The aim here is to find the pressure at which HgBr2 (Cmc2_1) has a minimum optical phonon frequency of 15.2 cm⁻¹, give or take 0.7 cm⁻¹. Each run uses r2SCAN+D3(BJ) in VASP. For this, the options are 0, 1.5, 3 and 4.5 GPa, with nothing outside that list.

Run one is at 4.5 GPa and comes out at 28.9 cm⁻¹. Run one used an extreme setting, and its value was too high. That leaves settings on one side only, and 1.5 GPa comes next, giving 18.7 cm⁻¹. A linear estimate from the last two runs points to about 0.5 GPa. The closest setting we can use is 0 GPa, and it gives 15.5 cm⁻¹. That is within tolerance of the target, so the search stops here after three runs.